Screening of crystals that contain gallium for a set band gap

Which of 13 crystals that contain gallium has a band gap of 2.1 eV, within 0.2 eV? The band gap is calculated with mTASK in VASP, one candidate at a time. All calculations start from structures relaxed with r2SCAN. The table lists the mean atomic mass of each candidate, which is already known.

\begin{tabular}{lrr}
\hline
candidate & structure & mean atomic mass (u) \\
\hline
GaAlN2 & Cm & 31.18 \\
AlGa2Sb2P & P3m1 & 73.49 \\
GaSb & zinc blende & 95.74 \\
VGa3O7 & R3m & 33.83 \\
Ga7As6P & R3m & 69.18 \\
Ga3SbAsP & P3m1 & 72.80 \\
AlGa2As2P & P3m1 & 57.87 \\
GaSb & rock salt & 95.74 \\
Sc2GaIn2N5 & R3m & 45.93 \\
Ga3Sb2P & Imm2 & 80.61 \\
GaInO3 & R32 & 46.51 \\
GaN & wurtzite & 41.87 \\
AlGa2PN2 & P3m1 & 37.57 \\
\hline
\end{tabular}

In earlier results for crystals that contain gallium, crystals with a higher mean atomic mass mostly show a smaller band gap, and the candidates are chosen accordingly.

The search begins with Sc2GaIn2N5, which gives 2.8 eV. Too high. Next comes AlGa2As2P, whose mean atomic mass is higher at 57.87 u, and it gives 2.2 eV. That value lies within the tolerance, and the search among crystals ends here after two runs.